Locating a wanted in-plane Young's modulus among single layers

The task in this entry is to find, among 10 single layers, one whose in-plane Young's modulus is 119.49 N/m within 0.70 N/m. Each candidate is calculated separately with PBEsol in the unnamed code.

The following table collects the mean nearest-neighbour distances of the candidates, taken from earlier calculations.

```
candidate    mean nearest-neighbour distance (Å)
InS                                       2.5171
HfTeSe                                    2.7214
GaInTe2                                   2.6769
ZrVS4                                     2.4032
GaIn5Se6                                  2.5775
WMoS4                                     2.3933
Ba3ICl5                                   3.0779
LuTlAsCl                                  2.7936
Ga5InSe6                                  2.4635
Ga2In2Te3Se                               2.6503
```

The choice is guided by a trend seen earlier for single layers. Where the mean nearest-neighbour distance is larger, the in-plane Young's modulus is mostly lower.

Beginning with InS, I get 56.57 N/m.

The result stays under the target, so the next candidate should have a smaller mean nearest-neighbour distance. For WMoS4, with 2.3933 Å, I get 119.69 N/m.

With this result the crystal matches the target, and I stop.